# Al3BAs4 (Amm2): setting the density by biaxial strain in the (100) plane

Calculations with PBEsol, run in VASP 6.6.1, are used to find the biaxial strain in the (100) plane at which Al3BAs4 (Amm2) has a density of 3.79 g/cm³ to within 0.01 g/cm³. Calculations are restricted to -1.5, 0, +1.5 and +3 %, with no values in between.

At +1.5 %, the first result is 3.88 g/cm³. +3 % is chosen next because the value is too high and stretching a crystal usually lowers its density. It gives 3.79 g/cm³. The result is close enough to the target, and no further runs are needed.